# Volume per atom of MgZn2In2O6 (R3m) as a function of biaxial strain in the (0001) plane

At which biaxial strain in the (0001) plane does the volume per atom of MgZn2In2O6 (R3m) reach 13.125 Å³, to within 0.020 Å³? Calculations with PBEsol in VASP 6.6.1 answer this. Runs are possible only at 0, +0.8, +1.6 and +2.4 %.

At 0 %, the first calculation gives 12.780 Å³.

+1.6 % is tried next because the value so far is too low and stretching a crystal usually gives it more volume. The result is 13.011 Å³.

On a linear estimate the target lies at about +2.39 %. The nearest setting that can be used is +2.4 %. It gives 13.124 Å³.

The result is within the tolerance. The search is complete after three runs.